Calculations with MACE-MPA-0+D3(BJ) in MACE, made for one candidate at a time, are to find which of 10 crystals of space group R3m has an elastic constant C33 of 306.8 GPa, within 10.0 GPa.

Earlier calculations give the mean nearest-neighbour distance of each candidate, as listed below.

| candidate | mean nearest-neighbour distance (Å) |
|---|---|
| CSO | 1.30 |
| BaTiO3 | 2.06 |
| Al2PN | 2.05 |
| Hg2PbI6 | 3.10 |
| ZnGeN2 | 1.89 |
| In5Sb2As3 | 2.69 |
| Cd2PbI6 | 3.08 |
| Zn2Al2CdO6 | 1.96 |
| Cd3Hg2SeS4 | 2.56 |
| Zn2PbI6 | 2.97 |

The choice of candidates rests on earlier results for crystals of space group R3m: in these, a larger mean nearest-neighbour distance usually comes with a lower elastic constant C33.

The search starts with BaTiO3, which gives 247.7 GPa.

Since the value is too low, ZnGeN2 is chosen next for its smaller mean nearest-neighbour distance of 1.89 Å. It yields 306.4 GPa.

It is thus the crystal that was looked for.